This section determines the biaxial strain in the (010) plane at which the density of Mg3ZnO4 (Pmm2) reaches 3.766 g/cm³, within 0.007 g/cm³. The answer is obtained from rigid-ion Morse calculations in LAMMPS 22 Jul 2025. The available runs are restricted to the settings -1.5, -0.75, 0, +0.75 and +1.5 %.

The search starts at +0.75 %, where the result is 3.726 g/cm³. The last value was too low. Because stretching a crystal usually lowers its density, the search continued at -0.75 %, where the value is 3.800 g/cm³. A linear estimate from the last two runs places the target near -0.06 %. The closest setting available, 0 %, yields 3.763 g/cm³. The result agrees with the target of 3.766 g/cm³ within the tolerance, so no further run is needed.